There are 11 copper-doped crystals to choose from. The target is a change in volume per atom of -0.95 %, with a tolerance of 0.05 %. The candidates are calculated one after another with EAM in LAMMPS. Earlier calculations provide the distance to the site's neighbours of all candidates. These values are listed below.

```
candidate  crystal structure                      defect  mean distance to neighbours (Å)
ZrNi3               P6_3/mmc  Cu-doped, cell of 24 atoms                           2.6305
FeCoPt2               P4/mmm  Cu-doped, cell of 32 atoms                           2.6388
CoNi2                 I4/mmm  Cu-doped, cell of 27 atoms                           2.5053
Fe3Pt             Cu3Au type  Cu-doped, cell of 32 atoms                           2.5514
Ag3Au                 I4/mmm  Cu-doped, cell of 32 atoms                           2.8506
ZrFe2            cubic Laves  Cu-doped, cell of 24 atoms                           2.4499
FePd3             Cu3Au type  Cu-doped, cell of 32 atoms                           2.6855
FeNi6Pt                Fm-3m  Cu-doped, cell of 32 atoms                           2.5152
Ti                       hcp  Cu-doped, cell of 36 atoms                           2.8937
TiAu4                   I4/m  Cu-doped, cell of 30 atoms                           2.8658
Ag3Pt             Cu3Au type  Cu-doped, cell of 32 atoms                           2.8147
```

The choice of candidate follows earlier results. For copper-doped crystals, the change in volume per atom mostly falls as the distance to the site's neighbours rises.

The search begins with Cu-doped CoNi2. Its change in volume per atom is 0.19 %.

The value lies above the target. A crystal with a larger distance to the site's neighbours is therefore next. This is Cu-doped Ti, at 2.8937 Å. The result is -0.96 %.

The result lies within the tolerance. This crystal is the answer, found after two runs.